Which number of layers brings the electron affinity of CdCl2 (R-3m) to 3.96 eV, within 0.02 eV? HSE06@PBE calculations in GPAW are made at several settings to find out. The crystal structures were relaxed beforehand with r2SCAN+D3(BJ). The available settings are limited to 1, 2, 3 and 5 layers.

The first run, at 2 layers, gives 3.81 eV. The value is below the target. To find the direction, a second run is made at 1 layer, giving 3.61 eV. That step led away from the target, so the search turns to 3 layers and obtains 3.90 eV. The direction was correct, the step too short. A run at 5 layers gives 3.97 eV. The target of 3.96 eV is met within the tolerance, and the search is complete.